# Biaxial strain in the (100) plane and the mean nearest-neighbour distance of ZrTiSi2 (P2_1/m): locating a target value

Exercise: at which biaxial strain in the (100) plane does the mean nearest-neighbour distance of ZrTiSi2 (P2_1/m) reach 2.5008 Å, within 0.0050 Å? We answer this with calculations using PBEsol in VASP. A calculation is possible at -4.5, -3, -1.5 and 0 %, but at no other setting.

The first run is at 0 %. It gives 2.5291 Å.

The value so far is too high. We know that stretching a crystal usually moves its atoms apart. So the next setting is -1.5 %, on the side this points to. It gives 2.5099 Å.

The value moved toward the target but did not reach it. So we continue to -4.5 %. It gives 2.4640 Å.

The target falls between the values at -4.5 % and -1.5 %. The next setting, -3 %, lies between them. It gives 2.4869 Å.

Compare the neighbouring settings -3 % and -1.5 %. One result lies above 2.5008 Å and one below. Neither is within the tolerance, so no setting fits. The nearer result belongs to -1.5 %: 2.5099 Å. A straight line between them meets the target at about -2.1 %.

Here are the runs from this exercise, listed in the order they were made.

```
strain (%)  mean nearest-neighbour distance (Å)
0                                        2.5291
-1.5                                     2.5099
-4.5                                     2.4640
-3                                       2.4869
```